At what biaxial strain in its plane does the work function of TaWS4 (single layer) come to 5.95 eV, within 0.01 eV? Calculations with PBE in Quantum ESPRESSO answer this. The atomic positions and cell shapes were relaxed in advance, using PBEsol. The available settings are limited to 0, +1.5, +3 and +4.5 %.

At 0 %, the first calculation yields 5.81 eV. The first run already used a setting at one end of the range, and its result came out too low. That leaves only the settings on one side, so the next run uses +3 %, which gives 5.91 eV. Drawing a straight line through the last two results, we expect the target near +4.2 %. We take the closest available setting, +4.5 %, and get 5.95 eV. This is close enough to the target, and no further runs are needed.

For reference, here are all of these runs again, in the order they were carried out.

| strain (%) | work function (eV) |
|---|---|
| 0 | 5.81 |
| 3 | 5.91 |
| 4.5 | 5.95 |